Question: what pressure gives Nb3RuCN2 (I4mm) a volume per atom of 11.55 Å³, within 0.01 Å³? Runs at several settings with PBEsol in SIESTA 5.4.2 answer it. Possible runs are restricted to the settings 0, 2, 4 and 6 GPa.

At 0 GPa the result is 11.62 Å³. Current value: too high. Because pressure lowers the volume per atom, the search moves toward 4 GPa. Result: 11.47 Å³.

A straight line through the last two runs reaches the target at about 1.9 GPa. The nearest available setting is 2 GPa, which gives 11.55 Å³. The result falls within the tolerance. No further runs are needed.